Dependence of the transverse strain of Y3Si6N11 (P4bm) on strain along [001] under uniaxial stress

Using MACE-MPA-0+D3(BJ) in MACE, we search for the strain along [001] under uniaxial stress at which Y3Si6N11 (P4bm) has a transverse strain of 0.37 %, to within 0.03 %. Calculations are available only at -2, -1, +1 and +2 %.

Starting at −1 %, we obtain 0.17 %. It is known that a crystal that is stretched in one direction usually shrinks across it. As the result was too low, the search moved to −2 % and obtained 0.35 %. This result lies within the tolerance, which ends the search after two runs.